Finding the strain along [100] under uniaxial stress that gives W3MoO12 (P4/mmm) the wanted mean nearest-neighbour distance

For W3MoO12 (P4/mmm), we search for the strain along [100] under uniaxial stress that gives a mean nearest-neighbour distance of 1.886 Å, within 0.001 Å. Each run uses PET-MAD-S 1.6 in UPET. We pick the answer from -3, -2, -1 and 0 %, because those are the only settings we can run.

Our first run uses 0 % and returns 1.895 Å.

The current value is too high. Physics tells us that stretching a crystal usually moves its atoms apart. On that basis we pick -1 % next and get 1.886 Å.

The result falls within the tolerance, and we stop after two runs.